For 10 crystals that contain cobalt, PBE calculations in VASP determine the formation energy one crystal at a time until one matches −0.203 eV/atom within 0.030 eV/atom. Earlier calculations give the mean nearest-neighbour distance of each candidate, listed below.

```
candidate    structure  mean nearest-neighbour distance (Å)
Co3IrSi3Ge          R3                               2.3605
CoRu              R-3m                               2.5814
CoSb2           P2_1/c                               2.5379
CoNi2Pt           R-3m                               2.5045
TiVCo2            Pmm2                               2.4997
Al3CoNiPt         P4mm                               2.5227
MnAl4CoNi4        P4mm                               2.4934
MgCo3O4             Cm                               1.9690
AlCoCuAs        Pmn2_1                               2.3618
Fe3CoNi4Pt4       Pmm2                               2.5718
```

This trend holds for crystals that contain cobalt in earlier results: as the mean nearest-neighbour distance gets larger, the formation energy mostly gets higher. It guides which candidate comes next. First, we calculate CoNi2Pt and obtain 0.011 eV/atom. The result exceeds the target. We pick AlCoCuAs, with a smaller mean nearest-neighbour distance of 2.3618 Å, and obtain −0.181 eV/atom. The result falls within the tolerance of the target, so this crystal is the one sought, found after two runs.